The task is to find the biaxial strain in the (001) plane at which Li2GaRh (F-43m) has a minimum optical phonon frequency of 169 cm⁻¹, within 1 cm⁻¹. Each trial is a PBEsol calculation in GPAW. It should be borne in mind that the computations are limited to -2.4, -1.2, 0, +1.2 and +2.4 %.

At 0 % the calculation gives 180 cm⁻¹. Too high so far. To learn which way the value moves, we add a run at +2.4 %, which yields 169 cm⁻¹. This lies within the tolerance, so we are finished after two runs.